Which pressure gives ZnCdSeS (Pmm2) a lattice parameter c of 5.802 Å, within 0.002 Å? Calculations with PBE+D3(BJ) in CP2K will tell us. Here the choice is fixed in advance: a run is possible at 0, 0.5, 1 and 1.5 GPa and at no other setting.

The first run, at 0 GPa, gives 5.825 Å. We are too high at this point. The physics helps here: pressure usually shortens the lattice parameters. So we move to 0.5 GPa, and that gives 5.811 Å.

Put a straight line through the last two results and it crosses the target around 0.82 GPa. The closest setting on offer is 1 GPa, which gives 5.803 Å. Close enough to 5.802 Å, and the search ends after three runs.